The question is which of 9 crystals of space group P4/mmm has a density of 8.9 g/cm³, within 0.2 g/cm³. To answer it, the density is calculated with PBEsol in CP2K, one candidate after the other.

For every candidate, the mean atomic mass is known in advance and given below.

```
candidate  mean atomic mass (u)
In8Te3SO8                    73
VPb2BiO6                     77
NbInPb2O6                    72
Cr3Re                        86
ZrNbCN                       53
ZnAgRe2                     136
La2In8Ir                    126
Ca6SbPCl6                    43
NbGaCd2O6                    48
```

Within crystals of space group P4/mmm, those with a higher mean atomic mass have mostly shown a higher density in earlier results, and this guides the search. We start with ZrNbCN, which gives 7.5 g/cm³. The result lies below the target. The next candidate therefore has a higher mean atomic mass: NbInPb2O6, at 72 u, which gives 8.5 g/cm³. A linear estimate based on the last two results points to a mean atomic mass of about 80 u, and VPb2BiO6, the nearest remaining candidate at 77 u, yields 8.8 g/cm³. The result is close enough to 8.9 g/cm³, so this crystal is the one the search was looking for.